For TiC (rock salt), the thickness of a film with (001) faces yielding a mean nearest-neighbour distance of 2.1194 Å to within 0.0010 Å is sought. PBEsol calculations with GPAW are used for this purpose. The accessible settings were limited to 4.3, 8.6, 12.9 and 17.2 Å, and no intermediate values were considered.

The first run, at 12.9 Å, gives 2.1126 Å.

This falls short of the target, and with only one run available the direction of change is unknown. A run at 8.6 Å gives 2.1086 Å.

The last step went in the wrong direction, so 17.2 Å, on the other side, is tried next, giving 2.1191 Å.

The tolerance is therefore satisfied, and the search was completed after three runs.